**The biaxial strain in the (0001) plane at which CdZnS2 (P3m1) reaches the wanted in-plane stress**

You wanted to know what biaxial strain in the (0001) plane brings the in-plane stress of CdZnS2 (P3m1) to 1.255 GPa, give or take 0.300 GPa. I ran PBE calculations in ABINIT to find out. The calculations can only be run at -2.4, -1.2, +1.2 and +2.4 %.

I started at -2.4 %, which gave -2.689 GPa.

Because more stretching needs more tensile stress, a value that is too low tells you which side of the range to search. I therefore went to +1.2 % and got 1.206 GPa.

That falls within the tolerance, so no further runs were needed.